## Biaxial strain in its plane and the work function of MoTe2 (single layer)

The target is a work function of 4.337 eV for MoTe2 (single layer), within 0.010 eV. To find the biaxial strain in its plane that gives it, runs with PBE in VASP were made. Geometries come from an earlier relaxation with PBEsol. For this search, the permitted settings are -1.6, -0.8, 0, +0.8 and +1.6 % and no others.

With the first setting, 0 %, the value is 4.428 eV. This is above the target, and one run does not show which way to go, so a second run is made at +0.8 %. It gives 4.479 eV.

The last two runs, joined by a straight line, point to about -1.43 %. Taking the nearest setting, -1.6 %, gives 4.331 eV. This lies within the tolerance, and the search ends here.